At which pressure does the mean nearest-neighbour distance of Ta3NbRu4 (Pmmm) come to 2.680 Å, within 0.001 Å? To answer this, PBEsol calculations are run in Quantum ESPRESSO at several settings. The set of settings for which runs can be carried out is fixed to 0, 1.5, 3 and 6 GPa.

The search starts at 0 GPa, where the result is 2.697 Å.

The current result is too high. Since pressure usually brings the atoms closer together, the next setting is chosen on the side that corrects this, which is 3 GPa. It gives 2.688 Å.

The last two results define a straight line that reaches the target at about 5.7 GPa. Since the closest setting available is 6 GPa, the next run uses it and gives 2.680 Å.

The search is complete after three runs, because this value is within the tolerance.

Each run mentioned above is summarised in the table that follows, in the order it was made.

```
pressure (GPa)  mean nearest-neighbour distance (Å)
0                                             2.697
3                                             2.688
6                                             2.680
```